For LaMoP3 (Ama2), the question is which pressure gives a volume per atom of 21.810 Å³ within 0.200 Å³. Each run is a PBEsol calculation in Quantum ESPRESSO. The entries for this crystal cover 0, 1, 2 and 4 GPa and no other settings.

The first run, at 0 GPa, gives 23.299 Å³. The last result is too high. As pressure lowers the volume per atom, the next candidate is 2 GPa, whose run gives 21.794 Å³. This is within the tolerance of the target, and the search ends after two runs.